We sought, among 11 crystals of space group Imm2, a crystal with a band gap of 1.275 eV, within 0.060 eV. The band gap was calculated for one candidate at a time with PBE in GPAW 26.7.0. The atomic positions and cell parameters used were those obtained from a previous r2SCAN relaxation.

The mean atomic mass of each candidate is already known and is listed below.

| candidate | mean atomic mass (u) |
|---|---|
| Al2GaBi3 | 125.1 |
| Ga3Sb2As | 87.9 |
| Al2GaSb3 | 81.5 |
| TiNbMo2 | 83.2 |
| Al2GaAs3 | 58.1 |
| Ta2W2Si7Ge | 83.2 |
| Ta3NbN4 | 86.5 |
| NaLaHf2O6 | 61.5 |
| Zn4CdSe4S | 72.2 |
| YScInN3 | 48.5 |
| Al2GaP3 | 36.1 |

Among crystals of space group Imm2, a higher mean atomic mass has in earlier results mostly gone with a smaller band gap. The selection of candidates was guided accordingly.

We began with Ta3NbN4, obtaining a band gap of 0.000 eV. Being below the target, this result points to a lower mean atomic mass. NaLaHf2O6, with 61.5 u, was therefore calculated next and gives 4.143 eV. The last two results, connected by a straight line, point to a mean atomic mass of around 78.8 u. Of those remaining, Al2GaSb3 lies nearest at 81.5 u and yields 0.811 eV. This is too low, so a crystal with a lower mean atomic mass was chosen next: Zn4CdSe4S, with a mean atomic mass of 72.2 u. It gives 1.237 eV. The search thus ends with this crystal, whose value agrees with the target of 1.275 eV within the tolerance.